Which of these 10 crystals that contain mercury has a band gap of 2.58 eV, within 0.09 eV? We calculate the band gap for one candidate at a time, using HSEsol in the unnamed plane-wave code. A different method, PBE, was used earlier to relax the crystal structures.

Before we start, the table shows the known mean atomic mass of every candidate.

```
candidate	structure	mean atomic mass (u)
NaAlHg2As2	Ibam	100
Cu2HgSnS4	I-4	72
SrHgPBr	Pmm2	100
Hg2PbSe2S	P-3m1	133
Cd3Hg3Se5S	P3m1	114
Sc2HgS4	P-42m	60
HgZnTe2	R3m	130
Be3HgO4	Amm2	36
ZnHg2SeS2	P3m1	102
Ga2HgS4	P-42m	67
```

To choose well, we use what earlier results show for crystals that contain mercury, namely that a higher mean atomic mass mostly comes with a smaller band gap. For Cd3Hg3Se5S, the first one we try, the band gap is 0.34 eV. The value is below the target. We move to a lower mean atomic mass and pick Be3HgO4, with 36 u, which gives 2.54 eV. That is the crystal we wanted. The search ends here.